**Matching a target elastic constant C12 within crystals of space group Fm-3m**

This search covers 15 crystals of space group Fm-3m. The target elastic constant C12 is 177 GPa, within 9 GPa. Candidates are calculated one after the other with PBEsol in the unnamed code. The candidates and their formation energy, as known from earlier calculations, are as follows.

```
candidate  formation energy (eV/atom)
LiPt7                           -0.25
AuPt7                            0.03
Sr2HfGeO6                       -2.90
Ba2TiTaO6                       -3.16
Rb2SeBr6                        -1.09
Ni7Cu                            0.02
AlPd7                           -0.33
Ba2InOsO6                       -2.02
Ba2ZrTaO6                       -3.19
BaZr2PbO6                       -2.93
Li3Au                           -0.37
Ba2HfTaO6                       -3.20
ThB12                           -0.27
SrMnF6                          -2.99
TiIr7                           -0.38
```

Guide for the search: in earlier results for crystals of space group Fm-3m, the elastic constant C12 is mostly higher where the formation energy is higher.

Run 1 is for SrMnF6. It gives 11 GPa. The last result is too low, so the search moves to a higher formation energy. AuPt7 (0.03 eV/atom) gives 245 GPa. A linear estimate places the target near a formation energy of -0.85 eV/atom. The next candidate is Rb2SeBr6 (-1.09 eV/atom), the closest of those remaining, with a result of 10 GPa. A straight line through the last two results puts the target at a formation energy of about -0.29 eV/atom. Of the candidates left, ThB12 comes nearest with -0.27 eV/atom, and it gives 119 GPa. Below the target. Next candidate: Ni7Cu, with a higher formation energy of 0.02 eV/atom. Result: 184 GPa. This is the crystal we were looking for. No further candidate is needed.